Finding the biaxial strain in the (010) plane that gives Cd4PbSe5 (Imm2) a chosen band gap

The question is at which biaxial strain in the (010) plane the band gap of Cd4PbSe5 (Imm2) reaches 1.13 eV, within 0.01 eV. Calculations with WC in SIESTA 5.4.2 answer it. The crystal structures had been relaxed beforehand with PBE. Only the settings -0.75, 0, +0.75 and +1.5 % are available for runs.

Starting at 0 % gives a value of 1.18 eV. The target is lower. With one run only, the way to go is unclear. The next run is at -0.75 %. It gives 1.22 eV.

A linear estimate from the last two runs puts the target near +0.94 %. The run is made at +0.75 %, the closest setting. The result is 1.13 eV. The tolerance is met. The search is complete after three runs.